We look for the pressure that gives CoPd (R-3m) a volume per atom of 12.877 Å³, to within 0.010 Å³. Each run is an MEAM calculation in LAMMPS 22 Jul 2025. For this search, the available settings are 0, 1.5, 3, 4.5 and 6 GPa. Values in between cannot be calculated.

At 0 GPa, the first run gives 13.159 Å³.

Here the result is too high. It is known that pressure lowers the volume per atom. Following this, we try 3 GPa. It yields 13.016 Å³.

By a straight line through the last two points, the target lies at about 5.9 GPa. The run at 6 GPa, the nearest setting, gives 12.883 Å³.

That is close enough to 12.877 Å³. The search stops after three runs.